# A search among crystals that contain silver for a given Sommerfeld coefficient: progress report

The question is which of 13 crystals that contain silver has a Sommerfeld coefficient of 47.43 mJ/(K²·mol of atoms), within 2.00 mJ/(K²·mol of atoms). We calculate the Sommerfeld coefficient with PBEsol+DMFT in w2dynamics 1.1.5 on the bands of Quantum ESPRESSO 7.5, one candidate at a time. Before these calculations, the structures had already been relaxed with PBEsol. The DMFT results are for the paramagnetic state at 600 K.

We start from the maximum instantaneous d-shell moment of each candidate, which earlier calculations provide:

```
candidate    structure  max. instantaneous moment of a d shell (μB)
AgRu         CsCl type                                         1.67
TiNb2Co4Ag        R-3m                                         1.75
Co2NiAg         P4/mmm                                         1.80
CoAg            P4/mmm                                         1.87
NiAg            P4/mmm                                         1.00
HfTiAg3           P4mm                                         1.76
CoAg              R-3m                                         1.81
AgPd3             Cmmm                                         0.69
NiAg2GeSe4      Pmn2_1                                         1.04
Zr3Al3Ag2Pd      P-62m                                         0.78
Ti2NbCo4Ag        P2/m                                         1.75
Nb3Co4Ag          R-3m                                         1.75
TiAl5AgW2         Fmm2                                         1.65
```

Within crystals that contain silver, earlier results link a larger maximum instantaneous d-shell moment to a larger Sommerfeld coefficient in most cases. This relation shapes the choice of candidates. Our first calculation was for AgRu. Its Sommerfeld coefficient is 4.64 mJ/(K²·mol of atoms). The result is below the target, which points to a crystal with a larger maximum instantaneous d-shell moment. Next is CoAg (P4/mmm) (1.87 μB), giving 57.25 mJ/(K²·mol of atoms). A straight line through the last two results puts the target at a maximum instantaneous d-shell moment of about 1.83 μB. Of the remaining candidates, CoAg (R-3m) (1.81 μB) comes nearest, and it gives 46.80 mJ/(K²·mol of atoms). This is within the tolerance, so this crystal is the one sought.